Selecting from crystals that contain antimony by effective hole mass

Which of 12 crystals that contain antimony has an effective hole mass of 0.16 mₑ, within 0.04 mₑ? We calculate the effective hole mass one candidate at a time with PBE+D3(BJ) in the unnamed code. From earlier calculations we already know the minimum direct gap of each candidate:

```
candidate,structure,minimum direct gap (eV)
Al2SbAs,P3m1,0.37
Sb2Te2S,R3m,0.45
TaSbC2,R3m,1.50
AgSbBr4,P3m1,1.15
MgSbSe3,R-3,1.09
Sb4S3O3,C2,1.84
AgSbCl4,P3m1,1.32
ScSbTe2S,R3m,1.09
TaSbF8,P2/m,2.62
Sb2AsI2Cl,Pmc2_1,0.67
LiSbO2,P3m1,1.81
BiSbTe2S,R3m,0.53
```

Earlier results give us a hint for crystals that contain antimony. Those whose minimum direct gap is larger mostly have an effective hole mass that is larger, so we pick candidates with that in mind.

Our first calculation is for TaSbC2, and it gives an effective hole mass of 0.55 mₑ. That is too high, so the next candidate should have a smaller minimum direct gap: ScSbTe2S, with 1.09 eV. It gives 0.23 mₑ. Too high. We move to BiSbTe2S, whose minimum direct gap is smaller at 0.53 eV, and get 0.16 mₑ. BiSbTe2S gives 0.16 mₑ, which meets the target of 0.16 mₑ. We needed three runs to get there.